Question: for which pressure is the lattice parameter c of Al2AsP (Cm) equal to 6.8235 Å, within 0.0070 Å? I settle it with calculations at the MACE-MPA-0 level in MACE 0.3.16. I can only carry out calculations at 0, 1.5, 3 and 6 GPa and at no other setting.

The first run, at 3 GPa, gives 6.7855 Å.

1.5 GPa is the next setting I try, because the value is too low and pressure usually shortens the lattice parameters. It yields 6.8201 Å. This satisfies the tolerance, so no further run is needed.